### Search for a target electron affinity among films that contain aluminium

Among 8 films that contain aluminium, one with an electron affinity of 3.610 eV within 0.080 eV is sought. Each candidate is calculated separately using HSE06 in VASP. From earlier calculations, the band gap of each candidate is known. The values are given in the following table.

| candidate | crystal structure | film | band gap (eV) |
|---|---|---|---|
| AlWO4(110) | C2/m | 9.7 Å | 2.3 |
| AlCu2BS4(100) | I-4 | 7.6 Å | 2.1 |
| AlInAs2(11-20) | P3m1 | 12.4 Å | 1.8 |
| AlAgHg2S4(100) | I-42m | 14.4 Å | 2.0 |
| CaAl2O4(010) | P2_1/m | 3.8 Å | 5.1 |
| ZnAlAsSe(11-20) | R3m | 4.0 Å | 3.4 |
| AlCdAsSe(11-20) | R3m | 6.2 Å | 1.8 |
| AlBN2(11-20) | R3m | 5.7 Å | 3.9 |

For films that contain aluminium, earlier results indicate that the electron affinity is mostly smaller when the band gap is larger. This rule guided the next choice.

The first candidate is AlAgHg2S4(100), with an electron affinity of 4.946 eV.

Since the value is too high, the next candidate should have a larger band gap. ZnAlAsSe(11-20) (3.4 eV) is chosen and gives 2.973 eV.

Because the result is too low, AlWO4(110) is calculated next, as its band gap of 2.3 eV is smaller. It gives 3.864 eV.

Based on the results and the rule used to guide the search, the crystal sought should have a band gap between 2.3 eV and 3.4 eV. None of the remaining candidates falls within these limits, so the search was stopped. The nearest value came from AlWO4(110) (3.864 eV).